**A target lattice parameter a among crystals of space group P4mm**

Using AM05 in VASP 6.6.1, we calculate the lattice parameter a of 11 crystals of space group P4mm one by one until a value of 3.574 Å, within 0.050 Å, turns up.

Here are the candidates with their known mean atomic masses:

| candidate | mean atomic mass (u) |
|---|---|
| FeCo3Ni3Pd | 64.39 |
| Al6Ni2PtRh3 | 65.26 |
| MgTiO3 | 24.03 |
| SrTiO3 | 36.70 |
| AlNiRuMo | 70.67 |
| Sr2ZrTiO6 | 41.03 |
| TiIrRuGe | 103.45 |
| ZrGeO3 | 42.37 |
| Na2Mg2CS | 23.11 |
| VIrRuGe | 104.22 |
| Fe3CoNiPt | 80.04 |

The choice is guided by earlier results for crystals of space group P4mm, where a higher mean atomic mass mostly went along with a smaller lattice parameter a. The calculation for Sr2ZrTiO6, our first candidate, gives a lattice parameter a of 4.006 Å. The value is above the target. A higher mean atomic mass is therefore sought, and Al6Ni2PtRh3 (65.26 u) is calculated next, giving 2.942 Å. The linear estimate from the last two results points to a mean atomic mass near 50.87 u. The nearest remaining crystal is ZrGeO3 (42.37 u), which gives 3.994 Å. That result is too high, so a crystal with a higher mean atomic mass comes next: FeCo3Ni3Pd, whose mean atomic mass is 64.39 u. It gives 3.543 Å. This crystal meets the target, and the search ends after four runs.